At which biaxial strain in the (001) plane does the mean nearest-neighbour distance of Rh (fcc) come to 2.6048 Å? We accept results within 0.0040 Å. The calculations use MEAM in LAMMPS 22 Jul 2025. Only the following settings are possible for the runs: -3, -2, -1 and 0 %.

We start at 0 %. The result is 2.6870 Å. The value so far is too high. We know that stretching a crystal usually moves its atoms apart. So the next run used -2 %. It gave 2.6333 Å. We draw a straight line through the last two results. It meets the target at about -3.1 %. So we run at -3 %, the closest available setting, and get 2.6064 Å. The target of 2.6048 Å is met at -3 %, with 2.6064 Å. In total we made three runs.